The task is to find the biaxial strain in its plane at which GaSe (single layer) has an electron affinity of 3.15 eV, to within 0.01 eV, using calculations with HSE06@PBE in GPAW. The crystal structures used here had been relaxed beforehand with PBEsol. Only -2, -1, 0, +1 and +2 % are available as settings for the runs, and any answer must be chosen from among them.

A first run at 0 % gives a value of 3.29 eV. Because the result is too high and a single run says nothing about the direction, we add a run at +1 %. The result is 3.49 eV.

A linear estimate from the last two runs puts the target at roughly -0.7 %. The nearest setting available is -1 %, which gives 3.17 eV. The last step went in the right direction but not far enough, so we go on to -2 %, which gives 3.15 eV. The result is within the accepted tolerance, so we can stop.